### Choosing the biaxial strain in the (10-10) plane at which SiC (P6_3mc) attains a required volume per atom

At which biaxial strain in the (10-10) plane does the volume per atom of SiC (P6_3mc) reach 10.513 Å³, to within 0.030 Å³? Calculations with Tersoff in LAMMPS are used to find out. A run may be requested at -1, 0, +1 and +2 %, but not at any other setting.

At +2 %, the starting point, the result is 10.695 Å³. As things stand the result is too high. We know that stretching a crystal usually gives it more volume, and this points towards 0 %. That setting gives 10.355 Å³. Drawing a straight line through the last two results, we expect the target at about +0.9 %. The nearest setting we can use is +1 %. It gives 10.524 Å³. Since this is close enough to 10.513 Å³, the search ends at this point.